Using rev-vdW-DF2 in VASP 6.6.1, I looked for the biaxial strain in the (001) plane at which the density of Y2Se3 (Pnma) equals 5.715 g/cm³ to within 0.010 g/cm³. The settings available to me were limited to -1, 0, +1 and +2 %.

I started at 0 % and got 5.687 g/cm³. So far the value was too low. It is well established that stretching a crystal usually lowers its density, so the next setting to try was −1 %, and it gave 5.741 g/cm³. Neither −1 % nor 0 % comes close enough, even though these neighbouring settings bracket the target of 5.715 g/cm³. Of the two, −1 % gets nearer, with 5.741 g/cm³. Drawing a straight line between their results, I estimate the target would be reached at about −0.5 %.